This section determines the strain along [100] under uniaxial stress at which ZnSnAsP (I2_12_12_1) attains a mean nearest-neighbour distance of 2.432 Å, within 0.001 Å, using PBEsol calculations carried out in GPAW 26.7.0. Calculations are available at 0, +1.2, +2.4 and +3.6 % and at no other settings.

We begin at 0 %, where the calculation yields 2.428 Å. It is known that stretching a crystal usually moves its atoms apart. Given a value that is too low, the search turns to +1.2 %, where the result is 2.432 Å. That is close enough to the target of 2.432 Å, so no further run is needed.